Calculations with PBEsol in VASP were used to determine at which biaxial strain in its plane the minimum optical phonon frequency of NbS2 (single layer) comes to 207.79 cm⁻¹, within 2.00 cm⁻¹. Runs are available at 0, +1.5, +3 and +6 % and at no other settings, which means the setting in question can only be one of these.

Starting at 0 %, the calculation gives 215.92 cm⁻¹.

The first run sat at one end of the available settings, and its value came out too high. That left settings on one side only, so the search moved to +1.5 %, which gave 208.88 cm⁻¹. That is close enough to 207.79 cm⁻¹ to fall within the tolerance, and no further runs were needed.